Which of these 10 crystals of three elements has a volume per atom of 16.000 Å³, within 1.000 Å³? We calculate the volume per atom one candidate at a time with PBE in GPAW. For all candidates the mean atomic mass is known in advance:

| candidate | structure | mean atomic mass (u) |
|---|---|---|
| HfSeS | R3m | 96.51 |
| AgOsS3 | R3c | 78.86 |
| TiNb2N3 | I4/mmm | 45.95 |
| ScInN2 | R3m | 46.95 |
| LiAgCl2 | P4/mmm | 46.43 |
| Si2GeC | Pm | 35.20 |
| NaPbI3 | cubic perovskite | 122.18 |
| Sc3InN4 | P4/mmm | 38.21 |
| K4CdAs2 | R-3m | 59.81 |
| MgSnN2 | P-6m2 | 42.76 |

For crystals of three elements, earlier results point to a pattern: when the mean atomic mass is higher, the volume per atom is mostly larger as well. We choose candidates with that in mind.

The first candidate is K4CdAs2, and its volume per atom comes out as 39.478 Å³.

Above the target, so a lower mean atomic mass is next: Sc3InN4 with 38.21 u. Result: 11.845 Å³.

A straight line through the last two results puts the target at a mean atomic mass of about 41.46 u. The nearest remaining candidate is MgSnN2, at 42.76 u, and it gives 13.235 Å³.

Too low. We move to a higher mean atomic mass and take ScInN2, with 46.95 u, which gives 15.222 Å³.

The search stops with this crystal, since it is the one we were looking for.